Task: determine the biaxial strain in the (0001) plane for which the mean nearest-neighbour distance of GaIn4As2P3 (R3m) equals 2.5470 Å to within 0.0020 Å, using PBE+D3 calculations in SIESTA 5.4.2. Restrict the search to -2.4, -1.2, 0, +1.2 and +2.4 %, since these are the only settings at which runs can be carried out.

Starting at 0 %, the calculation gives 2.5568 Å. The value so far is too high. Since stretching a crystal usually moves its atoms apart, the next setting to try is −2.4 %, which gives 2.5335 Å. A straight line through the last two runs reaches the target at about −1.0 %. The nearest available setting is −1.2 %, which gives 2.5458 Å. This falls within the tolerance, which ends the search.